For ZrReS4 (P-6m2), the density is to be brought to 5.70 g/cm³, within 0.01 g/cm³, by choosing the biaxial strain in the (0001) plane. Calculations with PBE+D3(BJ) in the unnamed plane-wave code at different settings settle the question. Here the available settings are -1, -0.5, 0, +0.5 and +1 %, and results exist for no others.

The search opens with a run at 0 %, which gives 5.79 g/cm³. As the value we have is too high, we use the fact that stretching a crystal usually lowers its density to decide where to go next. This points to +1 %, for which the calculation gives 5.69 g/cm³. With this result inside the tolerance, the search is finished. Interpolating between the runs, we estimate that a value of exactly 5.70 g/cm³ would lie at about +0.900 %.